### Locating the strain along [001] under uniaxial stress at which FeCoNi2 (Pmm2) attains a prescribed transverse strain

The question here is at which strain along [001] under uniaxial stress the transverse strain of FeCoNi2 (Pmm2) reaches −0.284 %, within 0.030 %, and calculations with PBE in VASP are used to answer it. At our disposal are runs at the settings -1, -0.5, +0.5 and +1 % and at no others, and it is within this set that the answer has to be found.

A first calculation at −1 % yields 0.291 %. It is known that a crystal that is stretched in one direction usually shrinks across it. With the current value too high, this fixes the side on which the search must continue, and the run with +0.5 % returned −0.146 %. On a linear estimate based on the last two runs the target lies at roughly +0.97 %. Of the settings available, +1 % comes closest, and there the result is −0.291 %. This lies within the tolerance, and the search ends here.